Our goal is a minimum direct gap of 4.173 eV for Mg3H4O5 (P-3m1), within 0.001 eV, and the setting we can change is the strain along [1-100] under uniaxial stress. We find it by running PBEsol+D3 calculations in SIESTA. These calculations did not relax the structures themselves. The structures had already been relaxed with r2SCAN+D3(BJ). We cannot choose any setting we like here. The only ones we can run are -2, -1, 0, +1 and +2 %.

We begin at 0 %. This first run gives 4.163 eV.

So far the value is too low. To learn which way to move, we need a second point, and we take it at +2 %. The result is 4.052 eV.

The last step went the wrong way, so the next run is at -1 %, on the other side. It gives 4.173 eV.

This is close enough to the target of 4.173 eV, so the search ends after three runs.

The table below lists every run described above, in the order in which it was made.

| strain (%) | minimum direct gap (eV) |
|---|---|
| 0 | 4.163 |
| 2 | 4.052 |
| -1 | 4.173 |